Dependence of the density of InTe2 (P-3m1) on biaxial strain in the (001) plane

The target is a density of 6.70 g/cm³ for InTe2 (P-3m1), within 0.01 g/cm³. The corresponding biaxial strain in the (001) plane is located by a sequence of PBE calculations in VASP. Calculations can be carried out only at -2, -1, 0, +1 and +2 %.

The first run, at +1 %, gives 6.53 g/cm³. The current value is too low. It is known that stretching a crystal usually lowers its density. The search therefore moves to -1 %, which yields 6.64 g/cm³. From a linear estimate based on the last two runs, the target lies at about -2.1 %. The next run is therefore made at -2 %, the nearest available setting, and gives 6.70 g/cm³. The target, 6.70 g/cm³, is thus reached within the tolerance after three runs.